Calculations with CHGNet 0.3.0 in the chgnet package are used to find the pressure at which the lattice parameter a of Mg2Sn (antifluorite) equals 6.68 Å to within 0.01 Å. Within this work, runs are possible at 0, 1, 2 and 3 GPa and at no other settings.

With 0 GPa as the first setting, the result is 6.81 Å. It is known that pressure usually shortens the lattice parameters. With the present value too high, the next run therefore uses 1 GPa, which yields 6.76 Å. According to a linear estimate from the last two runs, the target lies near 2.6 GPa. The closest available setting, 3 GPa, gives 6.68 Å. This is within the tolerance, so the search ends here.